For MgTiO3 (R-3), at which biaxial strain in the (0001) plane does the volume per atom come to 10.65 Å³ within 0.03 Å³? This is settled by PBE calculations in VASP 6.6.1. For reference, the available settings are -2, -1, 0, +1 and +2 %, and no others.

At +2 % the calculation returns 10.80 Å³.
Because stretching a crystal usually gives it more volume, and the current value is too high, +1 % is the setting to try next. It gives 10.66 Å³.
That is within the tolerance of the target, so the search stops here after two runs.